The aim is to locate the pressure for which the mean nearest-neighbour distance of AlGa2AsN4 (P-4m2) comes to 1.928 Å within 0.002 Å, using PBEsol in the unnamed plane-wave code. The choice is restricted to 0, 3, 6, 9 and 12 GPa, since those are the only settings at which runs can be made.

A first calculation at 0 GPa comes out at 1.959 Å. The value so far is too high, and since pressure usually brings the atoms closer together, the next setting to try is 6 GPa, which gives 1.937 Å. Following a linear estimate based on the last two runs, the target lies near 8.5 GPa. The nearest available choice, 9 GPa, gives 1.928 Å. That falls within the tolerance, so no further runs are needed.